La2MnAlO6 (P4/mmm): pressure needed for a given volume per atom

At which pressure does the volume per atom of La2MnAlO6 (P4/mmm) reach 10.907 Å³, within 0.020 Å³? PBEsol calculations in VASP answer this. Calculations are available only at 0, 2.5, 5 and 10 GPa.

First run: 0 GPa, giving 11.050 Å³. The current result is too high, and pressure lowers the volume per atom. The search therefore moves to 5 GPa. This gives 10.793 Å³. The last two results, joined by a straight line, point to about 2.8 GPa. At 2.5 GPa, the nearest setting, the result is 10.918 Å³. The result lies within the tolerance, and the search stops here.